For Si4GeC5 (I-4m2), we seek the biaxial strain in the (001) plane at which the minimum direct gap comes to 1.54 eV within 0.01 eV, using PBE+D3(BJ) calculations in CP2K. Before these calculations, the geometries were relaxed with PBE. Calculations are available only at 0, +0.8, +1.6 and +2.4 %, so the answer must be chosen from these settings.

The search begins at +0.8 % with a value of 1.63 eV.

This is too high, and one run does not show which way to go, so a second run follows at +2.4 %. It gives 1.44 eV.

A straight line through the two latest results gives about +1.56 % for the target. The nearest available setting, +1.6 %, yields 1.55 eV.

This agrees with the target of 1.54 eV within the tolerance, so the search ends after three runs.